# Finding a crystal with a chosen minimum direct gap among crystals of space group Cmcm

Which of 8 crystals of space group Cmcm has a minimum direct gap of 4.461 eV, within 0.200 eV? To find out, I calculated the minimum direct gap with r2SCAN+rVV10 in VASP 6.6.1 for one candidate after another. The structures used here had already been relaxed with r2SCAN. The mean atomic mass of each candidate was already known. I list it below.

```
candidate  mean atomic mass (u)
InCl                      75.13
WO3                       57.96
Al2O3                     20.39
MgHf2O5                   57.66
InI                      120.86
WS3                       70.00
CaHf2O5                   59.63
InBr                      97.36
```

I chose candidates using a trend from earlier results for crystals of space group Cmcm. Within this group, a higher mean atomic mass is mostly accompanied by a smaller minimum direct gap.

First I calculated MgHf2O5 and got 5.392 eV. That is too high, so I moved to a crystal with a higher mean atomic mass: WS3, at 70.00 u. It gave 0.573 eV. Following a straight line through the last two results leads to a mean atomic mass of about 60.04 u. I ran CaHf2O5, the nearest remaining candidate at 59.63 u, and obtained 5.248 eV. The search ended with no crystal found. From the rule I followed and the values collected so far, I expected the mean atomic mass of the wanted crystal to fall between 59.63 u and 70.00 u. No candidate left untried has a mean atomic mass in that interval. Of the crystals I did compute, CaHf2O5 came closest, with 5.248 eV.